The question was at which biaxial strain in the (0001) plane the density of Tl3AsS3 (R3m) would reach 7.165 g/cm³, within 0.010 g/cm³. Calculations with vdW-DF-cx in SIESTA 5.4.2 were used to answer it. Only the settings -1.6, -0.8, 0, +0.8 and +1.6 % were open to calculation.

The value obtained in the first run, at 0 %, was 7.143 g/cm³.

So far the result had been too low. It is known that stretching a crystal usually lowers its density. The search therefore moved to −1.6 %, and this gave 7.250 g/cm³.

Because the target fell between the results obtained at −1.6 % and 0 %, the following run was made at −0.8 %. It gave 7.197 g/cm³.

Although the target of 7.165 g/cm³ lay between the results of the adjacent settings −0.8 % and 0 %, neither result fell within the tolerance. 0 % came closest, giving 7.143 g/cm³. Interpolating linearly between the two results, the target would have been reached at about −0.33 %.

For reference, every run of this search is collected below in chronological order.

```
strain (%)	density (g/cm³)
0	7.143
-1.6	7.250
-0.8	7.197
```